**Finding the biaxial strain in the (001) plane at which W (bcc) reaches a target density**

Calculations with spline MEAM in LAMMPS were used to determine the biaxial strain in the (001) plane at which W (bcc) attains a density of 18.39 g/cm³, within 0.05 g/cm³. Within this study, runs can be made at -2, -1, 0, +1 and +2 % and at no other setting.

A first calculation at -2 % results in 19.30 g/cm³. At this stage the result was too high. It is known that stretching a crystal usually lowers its density, so 0 % was chosen next, giving 18.84 g/cm³. From a straight line through the two most recent points, the target lies at roughly +2.0 %. At +2 %, the closest setting available, we obtain 18.38 g/cm³. The result agrees with the target of 18.39 g/cm³ within the tolerance, so the search stopped here.